### Search over biaxial strain in the (100) plane for a target mean nearest-neighbour distance of TiNi3Ru3W (Pmm2)

Which biaxial strain in the (100) plane gives TiNi3Ru3W (Pmm2) a mean nearest-neighbour distance of 2.5890 Å within 0.0004 Å? Calculations with PBEsol in CP2K answer this. No settings other than 0, +1.5, +3 and +4.5 % can be run.

We start at +1.5 % and obtain 2.5881 Å.

This is too low, and one run does not show which way to go. A second run at +4.5 % gives 2.5782 Å.

The change was in the wrong direction. A run at 0 %, on the opposite side, yields 2.5890 Å.

The tolerance is met, and the search concludes.